I wanted to find the pressure at which CaMgC2O6 (R-3) has a lattice parameter a of 4.731 Å, give or take 0.004 Å, and used PBEsol in VASP to get there. The only settings I can do runs at are 0, 4, 8 and 12 GPa.

First I tried 0 GPa. That gives 4.818 Å. So far the value is too high. We know that pressure usually shortens the lattice parameters, so the next setting I tried was 8 GPa. It gave 4.754 Å.

Fitting a straight line to the last two points puts the target near 10.9 GPa, so I ran the closest available setting, 12 GPa, and got 4.731 Å. This is close enough to 4.731 Å, so no further runs were needed.

To sum up, here is each run in the sequence I carried them out:

```
pressure (GPa)	a (Å)
0	4.818
8	4.754
12	4.731
```